At which share of Al replaced by Ga does MgAl2O4 (R3m) have a volume per atom of 10.261 Å³? We accept a deviation of 0.040 Å³. The calculations use r2SCAN in the unnamed code. Only the settings 0, 25, 50, 75 and 100 % can be used for the runs.

We start at 25 %. The result is 9.607 Å³. This is too low. One run does not show which way to go. So we make a second run at 75 %. It gives 10.015 Å³. We keep going in the same direction. At 100 % we get 10.240 Å³. We are close enough to 10.261 Å³ now, so we stop. In total we made three runs.

For reference, the table below lists the runs in the order in which they were carried out.

| share replaced (%) | volume per atom (Å³) |
|---|---|
| 25 | 9.607 |
| 75 | 10.015 |
| 100 | 10.240 |